The goal is a density of 3.63 g/cm³ for C (diamond), within 0.01 g/cm³. We change the pressure and calculate the density with PET-OMAD-S, using UPET. Only the settings 0, 5, 10, 15 and 20 GPa can be used for the runs.

The search starts at 0 GPa, with a result of 3.55 g/cm³. The value so far is too low. Since pressure raises the density, we move to 10 GPa. It gives 3.63 g/cm³. The run at 10 GPa gives 3.63 g/cm³. This is within the tolerance, so the search ends after two runs.